# Determination of the biaxial strain in the (0001) plane at which GeBi3SbTe7 (P3m1) attains a target band gap

The aim was to find the biaxial strain in the (0001) plane for which the band gap of GeBi3SbTe7 (P3m1) equals 0.571 eV to within 0.010 eV. To this end, LDA calculations were run with SIESTA 5.4.2. The calculations were based on structures relaxed in advance with r2SCAN+rVV10. The accessible settings are restricted to -1.2, 0, +1.2 and +2.4 %, and no runs are possible at any other value.

The search was started at 0 %. The result was 0.475 eV. With the value below the target and only one run available, a second point was required. At -1.2 %, 0.569 eV was obtained. The tolerance is met, and the search is concluded with two runs in total.